We want the pressure at which PdPb2 (I4/mcm) has a lattice parameter c of 5.791 Å, give or take 0.002 Å. The runs below use PBEsol in Quantum ESPRESSO 7.5. The choice is limited to 0, 0.5, 1 and 2 GPa, so any answer has to be one of those.

Starting at 0.5 GPa, the run gives 5.803 Å. The value so far is too high. Since pressure usually shortens the lattice parameters, the next setting to try is 2 GPa, and that gives 5.768 Å. Fitting a straight line to the last two runs suggests 1.01 GPa. The closest setting on offer is 1 GPa, and the result is 5.791 Å. That meets the target within the tolerance, and the search ends here.

For reference, here are all the runs described above, in the order they were made:

| pressure (GPa) | c (Å) |
|---|---|
| 0.5 | 5.803 |
| 2 | 5.768 |
| 1 | 5.791 |